Calculations with GFN1-xTB in tblite 0.8.0 are used to establish the biaxial strain in the (110) plane that gives AgCl (rock salt) a density of 5.500 g/cm³, to within 0.009 g/cm³. The available settings are restricted to -3, -1.5, 0, +1.5 and +3 %.

The first run, at +1.5 %, gives 5.439 g/cm³. The current value being too low, the next setting is taken on the side indicated by the fact that stretching a crystal usually lowers its density. At 0 %, 5.479 g/cm³ is found. Since the target was approached but not reached, the search is continued to -1.5 %, where 5.522 g/cm³ is obtained. The search ends without a suitable setting. The neighbouring settings -1.5 % and 0 % give results on either side of the target, 5.500 g/cm³, and both lie outside the tolerance. The nearest result, 5.479 g/cm³, belongs to 0 %. Linear interpolation places the target at about -0.7 %.